A search of films that contain antimony for a target ionisation energy

Here we search 13 films that contain antimony for one with an ionisation energy of 5.7 eV, accepting a deviation of 0.1 eV. The calculations, made one candidate at a time, use HSE06 in VASP. We start from earlier calculations, which provide the band gap of each candidate. The following table summarizes them.

\begin{tabular}{lrrr}
\hline
candidate & crystal structure & film & band gap (eV) \\
\hline
Li9BiSb2(001) & Immm & 20.8 Å & 1.19 \\
Mg2SbN3(100) & Cmc2\_1 & 10.3 Å & 2.75 \\
GaCdSbSe(11-20) & R3m & 19.4 Å & 1.35 \\
RhSbS(001) & P2\_13 & 9.0 Å & 0.64 \\
RbGaSbH(11-20) & P3m1 & 10.9 Å & 2.00 \\
Al4Sb2AsP(010) & Cm & 4.1 Å & 2.36 \\
Al2Ga3SbP4(11-20) & R3m & 7.9 Å & 1.55 \\
Sr2MgSb2(100) & Cmc2\_1 & 7.1 Å & 0.74 \\
AgSbS(100) & Pnma & 18.5 Å & 0.95 \\
Al3Ga3Sb2As3P(010) & Cm & 12.3 Å & 1.42 \\
GaAlSb2(110) & I-42d & 8.7 Å & 1.25 \\
Ga4CdSb4S(11-20) & R3m & 6.4 Å & 0.89 \\
ZnAlSbTe(11-20) & R3m & 6.5 Å & 1.21 \\
\hline
\end{tabular}

It helps to know a trend seen in earlier results for films that contain antimony: a larger band gap usually comes with a higher ionisation energy. We rely on this trend when picking candidates. For the first run we choose GaAlSb2(110), and obtain 5.1 eV. The result lies below the target. We therefore turn to RbGaSbH(11-20), which has a larger band gap of 2.00 eV, and obtain 4.3 eV. Against our expectation, RbGaSbH(11-20) takes us further from the target. Evidently the band gap does not determine the result on its own. Since the value is too low, the next candidate should have a larger band gap. We take Mg2SbN3(100) (2.75 eV) and find 5.6 eV. This is the crystal we were looking for, and the search ends here after three runs.